The question for Ti4Al3Ga (Pmmm) is this: at which share of Ti replaced by Zr does its lattice parameter a come to 2.8264 Å, within 0.0100 Å? Calculations with PBE in VASP 6.6.1 will tell us. Here the choice is limited: a run can be performed at 0, 25, 50, 75 and 100 %, and at no other setting.

Starting at 25 %, we obtain 2.8884 Å.

The value is above the target, but from one run alone we cannot tell in which direction to go. A second run at 50 % gives 2.9521 Å.

The straight line through the two most recent runs crosses the target at about 1 %. Taking the closest available setting, 0 %, we find 2.8232 Å.

The result therefore lies close enough to the target of 2.8264 Å, and we stop after three runs.